### How to pick, from films that contain gallium, a crystal with a given ionisation energy

The task is to pick out, from 13 films that contain gallium, one that has an ionisation energy of 5.30 eV within 0.04 eV. We calculate the ionisation energy for a single candidate at a time with LDA, run in CP2K 2026.2. It is important to know that the atomic positions and cell shapes came from an earlier relaxation with r2SCAN. We can draw on earlier calculations here, since they give the band gap of every candidate. The table that follows summarizes them.

```
candidate          crystal structure    film  band gap (eV)
Ga3AlN4(010)                      Cm   4.7 Å           1.38
ScGaCu2O4(11-20)               P-3m1   4.6 Å           0.77
Al2GaInN4(010)                    Cm   8.1 Å           1.49
GaInF6(11-20)                    R-3   5.2 Å           3.66
Ga5Sb2As2P(11-20)                R3m   6.2 Å           0.23
Ga5As2P3(100)                     C2  17.5 Å           1.00
GaTlTe2(100)                  I4/mcm   4.2 Å           0.77
Al5GaN6(10-10)                  P31m   4.7 Å           1.96
Al2Ga3InSb6(010)                  Cm  19.7 Å           0.42
AlGa2As3(11-20)                 P3m1  10.0 Å           0.78
Al2Ga3As5(100)                 I-4m2   8.0 Å           1.05
Al2GaB3N6(10-10)                P31m   4.3 Å           1.80
Ga2In3P5(100)                     C2  18.0 Å           1.03
```

Earlier work on films that contain gallium shows a trend that helps here, since a larger band gap tends to come with a higher ionisation energy. Following this trend, we can pick the next candidate more sensibly.

The first candidate is GaInF6(11-20), and the calculation gives an ionisation energy of 10.13 eV.

Since the result is too high, the next candidate should have a smaller band gap. ScGaCu2O4(11-20), at 0.77 eV, gives 4.73 eV.

A linear estimate from the last two results gives a band gap of about 1.08 eV. The closest remaining candidate is Al2Ga3As5(100), at 1.05 eV. The result is 5.16 eV.

The result is too low. Following our rule, we turn to Ga3AlN4(010), which has a larger band gap of 1.38 eV, and obtain 5.79 eV.

This is where the search finishes, and it finishes without finding the crystal we wanted. From what we have learned so far, and following the rule behind the search, its band gap ought to fall between 1.05 eV and 1.38 eV. None of the remaining candidates has a band gap in that interval, so no further runs are needed. For reference, the best result came from Al2Ga3As5(100), at 5.16 eV.